We want to find, among 9 crystals that contain iron, one with a Fermi velocity of 2.71 ×10⁵ m/s (within 0.08 ×10⁵ m/s). Each candidate is calculated in turn using PBE in FLEUR. The atomic positions and cell shapes were taken from a prior PBEsol relaxation.

Here is the mean atomic mass of every candidate, which is already available.

| candidate | mean atomic mass (u) |
|---|---|
| Ga2FePt (P4/mmm) | 97.59 |
| AlFeCoNi (P4mm) | 50.11 |
| FeN (zinc blende) | 34.93 |
| Fe2PdPt (I4/mmm) | 103.30 |
| FeAu (R-3m) | 126.41 |
| MnFeCoSn (F-43m) | 72.11 |
| MnGa2Fe (P4/mmm) | 62.56 |
| Nb2CrFe (P4/mmm) | 73.41 |
| Fe2CoNi (I4/mmm) | 57.33 |

To choose the next candidate, it helps that for crystals that contain iron a higher mean atomic mass has mostly gone with a higher Fermi velocity in earlier results. Starting with Fe2PdPt, the calculated Fermi velocity is 4.54 ×10⁵ m/s. That is too high, so the next candidate should have a lower mean atomic mass: AlFeCoNi, with 50.11 u. It gives 2.47 ×10⁵ m/s. Drawing a straight line through the last two points, the target corresponds to a mean atomic mass near 56.28 u. The nearest remaining crystal is Fe2CoNi (57.33 u), which gives 2.82 ×10⁵ m/s. To sum up the three runs: the results and the search rule point to a mean atomic mass somewhere between 50.11 u and 57.33 u for the crystal we want. Looking through the candidates not yet tried, none has a mean atomic mass in that interval. The best result so far remains 2.82 ×10⁵ m/s, for Fe2CoNi.